At which pressure does the transverse speed of sound of Ta (bcc) reach 1.265 km/s, within 0.007 km/s? PET-OMAD-S calculations in UPET answer this. Calculations are available only at the following settings: 0, 4, 8, 12 and 16 GPa.

A first run is made at 0 GPa. It gives 1.230 km/s. A value that is too low at an extreme setting leaves one direction open. The search moves to 8 GPa, which gives 1.300 km/s. A straight line through the last two runs reaches the target at about 4.0 GPa. The nearest available setting, 4 GPa, gives 1.264 km/s. The result meets the target of 1.265 km/s within the tolerance, so no further run is needed. The search took three runs.